For Nb2W3C2N3 (P-6m2), the in-plane stress depends on the biaxial strain in the (0001) plane. Using MACE-MPA-0 in MACE, we search for the biaxial strain in the (0001) plane that gives -7.36 GPa, within 1.00 GPa. Consider only -2, -1, +1 and +2 %, since runs at any other setting are not possible here.

We begin at -2 % and obtain -16.13 GPa. With the value too low, the next setting is chosen on the side indicated by the fact that more stretching needs more tensile stress. This is +1 %, and the result is 5.49 GPa. Drawing a straight line through the last two results puts the target near -0.8 %. The closest setting available is -1 %. It gives -7.01 GPa. The value is accepted. In total, three runs were made.